# Which of the crystals of space group P2/m has the wanted Young's modulus

We searched 9 crystals of space group P2/m for one with a Young's modulus of 56 GPa, within 9 GPa, computing the Young's modulus of each candidate in turn with PET-OMat-S+D3(BJ) in UPET. From earlier calculations, the candidates have the following values of volume per atom.

| candidate | volume per atom (Å³) |
|---|---|
| ZnCdCl4 | 23.33 |
| ScAlIn2N4 | 11.25 |
| Sb4Se3S3 | 25.24 |
| NaLaMg4P4 | 21.50 |
| NaLaMg4As4 | 23.31 |
| Sc3AlIn2N6 | 11.24 |
| BiSbSe2S | 26.46 |
| PtSnS4 | 19.83 |
| NaLaMg4Sb4 | 28.05 |

Since crystals of space group P2/m with a larger volume per atom have mostly shown a lower Young's modulus in earlier results, the candidates are chosen with this in mind.

1. For Sc3AlIn2N6, the first candidate, the Young's modulus is 325 GPa.
2. This is too high, so we turned to a crystal with a larger volume per atom: BiSbSe2S, whose volume per atom is 26.46 Å³, gives 48 GPa.

That is close enough to the target, 56 GPa, and the search ends with this crystal after two runs.